## Search over pressure for a set maximum zone-centre phonon frequency without LO shift of HfZnP2 (R3m)

HfZnP2 (R3m): which pressure gives a maximum zone-centre phonon frequency without LO shift of 372 cm⁻¹, to within 1 cm⁻¹? Calculations with PET-MAD-S 1.6 in UPET 0.3.1 should answer this. Possible settings for the runs: 0, 1, 2 and 4 GPa only.

Starting at 0 GPa gives 365 cm⁻¹.

A value below the target at the end of the range leaves only one direction open. The run with 2 GPa comes next and gives 373 cm⁻¹.

This is close enough to 372 cm⁻¹, so the search ends here, after two runs.

For exactly 372 cm⁻¹, interpolation between the runs gives a setting of about 1.75 GPa.